I sought, among 13 crystals that contain oxygen, a crystal with an elastic constant C44 of 47 GPa within 3 GPa. The elastic constant C44 was computed with PBE in the unnamed code, one candidate at a time. For each candidate I already have the formation energy from previous calculations, which the following table lists.

| candidate | structure | formation energy (eV/atom) |
|---|---|---|
| Li2TaVO6 | R-3 | -2.43 |
| LuNbSiGeO8 | I-4m2 | -2.57 |
| AgSbO3 | Fd-3m | -0.94 |
| Mg2ZrSiO6 | R3 | -2.84 |
| CsInWMoO8 | P3m1 | -2.06 |
| Ca4BiPO | I4mm | -1.60 |
| YScAlBiO6 | R3 | -2.68 |
| BaRuO3 | cubic perovskite | -1.74 |
| Cu2O | Pn-3m | -0.39 |
| CaRuO3 | cubic perovskite | -1.67 |
| Ba3V2O7 | I4/mmm | -2.67 |
| TiNbO4 | P-42_1m | -2.77 |
| MgAlInO4 | R3m | -2.37 |

For crystals that contain oxygen, previous results indicate that the elastic constant C44 is mostly lower when the formation energy is higher. This tells me which candidate to take next.

I began with TiNbO4, for which the elastic constant C44 comes out as 94 GPa.

Too high. The next choice is therefore Ca4BiPO, with a higher formation energy of -1.60 eV/atom. Its result is 31 GPa.

On a linear estimate, the target corresponds to a formation energy of about -1.90 eV/atom. Among the candidates not yet tried, BaRuO3 is closest with -1.74 eV/atom. Its result is 83 GPa.

The result is above the target. Moving to a higher formation energy, I took CaRuO3, at -1.67 eV/atom, which gives 48 GPa.

I stop here, since this crystal meets the target of 47 GPa.